### Thickness of a film with (110) faces required for a target mean nearest-neighbour distance in V (bcc)

The question is which thickness of a film with (110) faces brings the mean nearest-neighbour distance of V (bcc) to 2.4906 Å, within 0.0060 Å. Calculations with PBEsol in VASP answer it. The available settings are limited to 4.2, 8.4, 12.6 and 16.7 Å.

The search begins at 8.4 Å, with a result of 2.4604 Å.

The value is too low, and one run does not show the direction. A second run at 16.7 Å gives 2.5102 Å.

Since the target falls between the results at 8.4 Å and 16.7 Å, the next run is at 12.6 Å. It gives 2.4943 Å.

The result lies within tolerance. Total: three runs.